### Finding a crystal with a target lattice parameter a among crystals with the rock-salt structure

Among 11 crystals with the rock-salt structure, I looked for one with a lattice parameter a of 5.7559 Å (within 0.0600 Å), calculating candidates one by one with PW91 in VASP.

For guidance, the table gives the known mean atomic mass of every candidate.

```json
[
  {"candidate": "BaTe", "mean atomic mass (u)": 132.47},
  {"candidate": "GeS", "mean atomic mass (u)": 52.34},
  {"candidate": "AlN", "mean atomic mass (u)": 20.49},
  {"candidate": "InAs", "mean atomic mass (u)": 94.87},
  {"candidate": "MgSe", "mean atomic mass (u)": 51.64},
  {"candidate": "NaF", "mean atomic mass (u)": 20.99},
  {"candidate": "NbN", "mean atomic mass (u)": 53.46},
  {"candidate": "GeSn", "mean atomic mass (u)": 95.67},
  {"candidate": "WP", "mean atomic mass (u)": 107.41},
  {"candidate": "SnP", "mean atomic mass (u)": 74.84},
  {"candidate": "NaBr", "mean atomic mass (u)": 51.45}
]
```

Earlier results for crystals with the rock-salt structure show that those with a higher mean atomic mass mostly also have a larger lattice parameter a, and this is used to guide the choice of candidates.

1. The calculation for SnP, the first candidate, gives 5.5999 Å.
2. Since the result is below the target, I chose a crystal with a higher mean atomic mass, namely GeSn (95.67 u), which gave 5.8098 Å.

With this result, the crystal sought has been found, after two runs.